Calculations with PBE0@PBE, done in GPAW, are used to find the biaxial strain in its plane at which the band gap of WMoSe4 (single layer) comes to 2.429 eV, within a tolerance of 0.020 eV. Before these calculations, all structures were relaxed with r2SCAN. For reference, the available settings are 0, +1, +2 and +3 %, and no others.

The search starts at 0 %, with a result of 2.651 eV.

A value above the target at the outermost setting leaves settings on one side only. The next, +1 %, yields 2.535 eV.

The last two points define a straight line that meets the target at about +1.9 %. At +2 %, the closest available setting, the value is 2.422 eV.

The value is now close enough to 2.429 eV, and the search ends after three runs.

Each run mentioned above is listed here, from first to last.

```
strain (%)  band gap (eV)
0                   2.651
1                   2.535
2                   2.422
```